Tuning the strain normal to the plane of In5SbAs2P2 (Imm2) by biaxial strain in the (001) plane

For In5SbAs2P2 (Imm2) I looked for the biaxial strain in the (001) plane that gives a strain normal to the plane of -1.6 %, accepting a deviation of up to 0.3 %. The calculations were done with PBE in VASP 6.6.1. Runs are available only at -3, -1.5, +1.5 and +3 %.

At +3 % the result is -3.2 %.

The value so far is too low. Since a crystal that is stretched in a plane usually gets thinner across it, I moved to +1.5 %, which gave -1.6 %. This is close enough to the target of -1.6 %, and the search ends after two runs.